Runs with PBEsol in VASP are used to locate the share of S replaced by Se at which the density of ZnS (wurtzite) equals 4.434 g/cm³, within 0.060 g/cm³. Available settings for the runs: 0, 16.7, 50, 83.3 and 100 %. No other values can be run.

Starting at 0 %, the result is 4.203 g/cm³.

The starting setting was the end of the available range, and its value was too low. The search can move in one direction only. Next: 16.7 %, giving 4.427 g/cm³.

That meets the target 4.434 g/cm³ within tolerance. Search stopped after two runs.